Using Quantum ESPRESSO 7.5 with PBEsol, we search for the biaxial strain in its plane at which InSbTe3 (single layer) has a film height of 7.015 Å, to within 0.010 Å. Runs can be done at 0, +0.8, +1.6 and +3.2 %, but not at any setting in between or beyond.

The first run, at 0 %, gives 7.071 Å. Starting at one end of the range gave a value above what we want. From here the search can only go one way, so we try +1.6 %. The result is 6.947 Å. From a straight line through the two latest results, the target should be reached at about +0.72 %. Running at +0.8 %, the nearest option, gives 7.010 Å. That falls close enough to 7.015 Å, and the search is done.